The task is to find the biaxial strain in the (001) plane at which Mn3Fe2Ni5 (P4/mmm) has a density of states near the Fermi level of 0.861 states/eV per atom, to within 0.006 states/eV per atom. Calculations with PBE, performed in Quantum ESPRESSO 7.5, provide the answer. The setup permits calculations at -0.75, 0, +0.75 and +1.5 %, and no other values can be chosen.

At 0 %, the calculation yields 0.927 states/eV per atom. Too high so far. To find out which way the value moves, we try +0.75 % and obtain 0.893 states/eV per atom. A linear estimate from the last two runs places the target near +1.46 %. We therefore run at +1.5 %, the closest setting available, and obtain 0.862 states/eV per atom. The result falls within the tolerance, and the search stops after three runs.